Goal: find a crystal among 9 crystals that contain hafnium with an elastic constant C12 of 138 GPa ± 5 GPa. Each candidate gets its own vdW-DF-C09 run in SIESTA.

Earlier calculations give the mean nearest-neighbour distance of every candidate, listed below.

| candidate | structure | mean nearest-neighbour distance (Å) |
|---|---|---|
| HfNF | half-Heusler | 2.22 |
| HfS2 | CdI2 type | 2.54 |
| HfPtSi | half-Heusler | 2.62 |
| HfZn2 | cubic Laves | 2.70 |
| HfCdMoO6 | P312 | 1.99 |
| HfSeS | P-3m1 | 2.61 |
| HfCd2 | cubic Laves | 2.94 |
| HfO2 | I4_1/amd | 2.06 |
| HfTiPb2O6 | P4/mmm | 2.14 |

Past results on crystals that contain hafnium point one way. A larger mean nearest-neighbour distance usually comes with a lower elastic constant C12, and that helps decide what to try. The first run is for HfCdMoO6: 158 GPa. The result is above the target, so the next candidate should have a larger mean nearest-neighbour distance. HfTiPb2O6 has 2.14 Å and comes out at 135 GPa. So this crystal is the one, and no further candidates need checking.